Matching a target energy above the bulk within a set of sheets that contain nitrogen

The task is to find, among 14 sheets that contain nitrogen, a crystal with an energy above the bulk of 0.451 J/m² within 0.010 J/m². We calculate one candidate after another with PBE+D3(BJ), using VASP 6.6.1. The table below lists the layer spacing for each candidate, taken from earlier calculations.

| candidate | form | layer spacing (Å) |
|---|---|---|
| HfTi3N4Cl4 | 2 layers | 7.84 |
| Zr2BrN2Cl | 2 layers | 9.47 |
| ZrSnN2Cl2 | 2 layers | 9.46 |
| GaB3AsN3 | 2 layers | 6.77 |
| InPN2 | 2 layers | 7.20 |
| NbSbN2Cl2 | 2 layers | 9.55 |
| BNO2 | 3 layers | 5.54 |
| H6CNF | 3 layers | 4.50 |
| NbWN2Cl2 | 2 layers | 5.59 |
| MgSe3N | 2 layers | 6.38 |
| NbBrN | 3 layers | 5.53 |
| ZrTiI2N2 | 2 layers | 9.15 |
| ScNbBr2N2 | 2 layers | 8.57 |
| BiAsN2F2 | 2 layers | 6.15 |

To choose the next candidate, I rely on earlier results for sheets that contain nitrogen: those with a larger layer spacing mostly have a lower energy above the bulk.

1. Our first calculation treats ZrTiI2N2 and gives an energy above the bulk of 0.305 J/m².
2. To raise the result, we look for a crystal with a smaller layer spacing. InPN2, at 7.20 Å, gives 0.387 J/m².
3. From a linear estimate based on the last two results, we expect the target near a layer spacing of 5.68 Å. The nearest remaining candidate is NbWN2Cl2, at 5.59 Å, which yields 0.626 J/m².
4. A straight line through the last two results places the target at a layer spacing of about 6.77 Å. Of the remaining candidates, GaB3AsN3 comes closest (6.77 Å), and it gives 0.460 J/m².

The search stops here, after four runs, because this crystal meets the target closely enough.